Which of 10 crystals that contain aluminium has a minimum direct gap of 4.63 eV within 0.20 eV is determined by HSE06 calculations in the unnamed plane-wave code, one candidate at a time. The crystal structures were relaxed beforehand with r2SCAN. The candidates, with their known mean atomic mass:

```
candidate           mean atomic mass (u)
LiAlTe2 (I-42d)                     72.3
AlPSe2S2 (C2)                       46.7
AlAgHg2Se4 (I-42m)                 106.5
AlGa2InSb4 (P3m1)                   96.0
Al2GaInSb4 (P-4m2)                  90.7
Al4CdAs4Te (R3m)                    64.8
ScAlO3 (C2/c)                       24.0
Al7Sb3As4 (R3m)                     61.0
LiAlS2 (I-42d)                      24.5
LuSc2AlO6 (P-6m2)                   38.8
```

In crystals that contain aluminium, earlier results link a higher mean atomic mass mostly to a smaller minimum direct gap. This trend guides which candidate comes next. First, Al7Sb3As4 is calculated: 1.24 eV. This is too low, so a crystal with a lower mean atomic mass is next: LiAlS2, at 24.5 u. It gives 4.59 eV. This crystal satisfies the target within tolerance and is the one sought.